To find which of 10 crystals that contain tellurium has a shear modulus of 16.6 GPa within 0.8 GPa, I calculated the shear modulus for one candidate at a time with vdW-DF-C09 in SIESTA.

Previous calculations have already provided the formation energy of all candidates, as shown here:

```
candidate            formation energy (eV/atom)
Zn2TeSe (P3m1)                            -0.40
In2Te5 (I4/m)                             -0.19
Ge3Te2Se (P3m1)                           -0.19
Al2TeSe (R3m)                             -0.51
In3AgSb2Te2 (P-4m2)                       -0.09
GaInTe5 (I-4)                             -0.20
NiPdTe4 (P2/m)                            -0.18
BaCd2TeC (P3m1)                           -0.01
Li2SiTe3 (Imm2)                           -0.47
Cs2HgTe (Heusler)                         -0.91
```

For crystals that contain tellurium, previous results suggest that the formation energy and the shear modulus tend to rise together. So a candidate with a higher formation energy is likely to have a higher shear modulus as well. For BaCd2TeC, the first one tried, the shear modulus is 25.3 GPa. Too high. A lower formation energy should help, so GaInTe5 is next, with a formation energy of -0.20 eV/atom, and it gives 16.5 GPa. So this crystal is the one, found after two runs.